Goal: a density of states near the Fermi level of 0.62 states/eV per atom for PtSi (Pnma), within 0.01 states/eV per atom, by choice of thickness of a film with (010) faces. The runs are done with PBE in VASP 6.6.1. Only the settings 3.6, 5.5, 7.3 and 9.1 Å are available for runs.

We start at 5.5 Å and obtain 0.41 states/eV per atom.

The result falls short of the target. A second run at 7.3 Å is needed to see the trend, and it yields 0.39 states/eV per atom.

The wrong direction was taken. On the other side, at 3.6 Å, the result is 0.61 states/eV per atom.

The result lies within the tolerance, and the target of 0.62 states/eV per atom is met after three runs.